Which of 15 crystals that contain silver has a minimum direct gap of 1.64 eV, within 0.10 eV? The minimum direct gap is calculated with PBEsol in FLEUR, one candidate at a time. The crystal structures were relaxed beforehand with PBE.

The mean atomic mass is already known for each candidate:

| candidate | structure | mean atomic mass (u) |
|---|---|---|
| Li7AgO4 | R-3m | 18.37 |
| AlGaAg2O4 | P-3m1 | 47.06 |
| CuAgCl2 | P3m1 | 60.58 |
| Cu3AgBr4 | P-43m | 77.27 |
| Ag4SeS | Amm2 | 90.42 |
| AlGaAg2Te4 | I-4 | 102.86 |
| AlGaAg2Se4 | I-4 | 78.54 |
| Na2LiAg2F5 | Imm2 | 36.37 |
| AlAgO2 | R-3m | 41.71 |
| LiAgBrCl | P4/mmm | 57.54 |
| BaZrAg2Te4 | Cmm2 | 119.34 |
| GaInAg2S4 | I-4 | 66.07 |
| Na5AgF6 | P2/m | 28.07 |
| TaNbAg2O6 | R-3 | 58.56 |
| Li2AgSb | Cmcm | 60.88 |

The choice among crystals that contain silver is guided by earlier results. Within crystals that contain silver, a higher mean atomic mass mostly comes with a smaller minimum direct gap.

Li7AgO4 comes first and gives a minimum direct gap of 2.57 eV.

The target lies below this value, so AlAgO2, at a higher mean atomic mass of 41.71 u, is calculated next: 2.87 eV.

The result for AlAgO2 moved away from the target, against the rule of thumb. So the mean atomic mass is not all that counts, and the search goes on. Since the value is above the target, Cu3AgBr4 is chosen for its higher mean atomic mass of 77.27 u. Its result is 0.28 eV.

Linear estimation places the target at a mean atomic mass near 58.60 u. Among the candidates left, TaNbAg2O6 lies nearest, at 58.56 u, and its result is 1.58 eV.

The search ends with this crystal, which meets the target of 1.64 eV after four runs.